### Screening of crystals of space group P6/mmm for a chosen mean nearest-neighbour distance

Which of 12 crystals of space group P6/mmm reaches a mean nearest-neighbour distance of 2.5094 Å? A deviation of up to 0.0300 Å is accepted. The candidates are calculated one after the other, using PET-OMat-S in UPET.

The mean atomic mass is available for all candidates. The table shows it.

| candidate | mean atomic mass (u) |
|---|---|
| LuNi5 | 78.1 |
| YAl3Ni2 | 47.9 |
| ScFe6Ge6 | 62.8 |
| FeSi | 42.0 |
| WSeO6 | 44.9 |
| YAl3Ag2 | 64.3 |
| SrScCu10 | 64.0 |
| MgC6 | 13.8 |
| CoSi2 | 38.4 |
| LaH2F | 40.0 |
| GaFe2 | 60.5 |
| BaSi2 | 64.5 |

Guide for the search: earlier results for crystals of space group P6/mmm. In these, the mean nearest-neighbour distance is mostly larger where the mean atomic mass is higher. First, MgC6 is tried. Its mean nearest-neighbour distance is 1.8134 Å. Too low. The next pick is GaFe2, whose mean atomic mass is higher, at 60.5 u. It gives 2.4458 Å. Linear estimate: mean atomic mass of about 65.2 u. Nearest remaining candidate: BaSi2, at 64.5 u. Result: 2.7678 Å. A linear estimate from the last two results gives a mean atomic mass of about 61.3 u. The closest remaining candidate is ScFe6Ge6, with 62.8 u. Its result is 2.5216 Å. Its value meets the target of 2.5094 Å within the tolerance. The search stops with this crystal.